Among 13 crystals of space group P-6m2, I want one whose density is 2.8 g/cm³, within 0.3 g/cm³. I run LDA in VASP 6.6.1, one candidate after another. Each candidate with its known mean atomic mass:

| candidate | mean atomic mass (u) |
|---|---|
| MnFe3 | 56 |
| WSeS | 98 |
| GaInPd4 | 102 |
| WSbCl | 114 |
| NbPBr | 68 |
| TaPbSe2 | 137 |
| MnAu3B2C2 | 86 |
| GaInTeSe | 98 |
| Mg7Cd | 35 |
| VBiP2Br2 | 80 |
| Zr4CdSnC2 | 78 |
| SiSn | 73 |
| ZnIn2GeO6 | 46 |

For crystals of space group P-6m2, I know from earlier results that the density is mostly higher when the mean atomic mass is higher. I pick candidates accordingly.

Starting with GaInTeSe: 5.7 g/cm³. Too high. Moving to a lower mean atomic mass, the next choice is SiSn (73 u), which yields 4.6 g/cm³. The result is above the target, so the next pick has a lower mean atomic mass. That is MnFe3, with 56 u, and it gives 9.5 g/cm³. MnFe3 went the wrong way, contrary to the rule of thumb. The mean atomic mass does not decide everything. The search goes on. To bring the value down toward the target, a crystal with a lower mean atomic mass is chosen next: Mg7Cd, at 35 u, which gives 2.8 g/cm³. That matches 2.8 g/cm³, so the search ends here.